For CoSi2 (fluorite), the aim is a density of 5.15 g/cm³, within 0.01 g/cm³. The biaxial strain in the (110) plane is varied, and each setting is calculated with LDA in VASP. The accessible settings are limited to 0, +1, +2 and +3 %.

The initial run is made at 0 % and gives 5.17 g/cm³.

Because stretching a crystal usually lowers its density, the search can respond to a value that is too high in a definite way. It continues with +2 %. That run gives 5.07 g/cm³.

The results at 0 % and +2 % bracket the target. A run at +1 %, which lies between them, gives 5.12 g/cm³.

The search ends without a setting inside the tolerance. The target of 5.15 g/cm³ falls between the results for the adjacent settings 0 % and +1 %. The better of these is 0 %, which gives 5.17 g/cm³. Interpolating linearly between them gives roughly +0.4 %.